## The pressure at which Ta2Al (P4_2/mnm) attains a prescribed mean nearest-neighbour distance

The pressure is varied until the mean nearest-neighbour distance of Ta2Al (P4_2/mnm) lies within 0.0020 Å of 2.6311 Å. The mean nearest-neighbour distance is obtained with r2SCAN in VASP. Only the settings 0, 2.5, 5, 7.5 and 10 GPa are available for calculation.

At 0 GPa, the first run yields 2.6553 Å. The search has so far given a value that is too high. We used the fact that pressure usually brings the atoms closer together to choose the next setting. That setting is 2.5 GPa. The result is 2.6428 Å. From a straight line through the last two results, the target lies at about 4.8 GPa. The next run is at 5 GPa and gives 2.6310 Å. The deviation from 2.6311 Å is within the tolerance. In total, the search took three runs.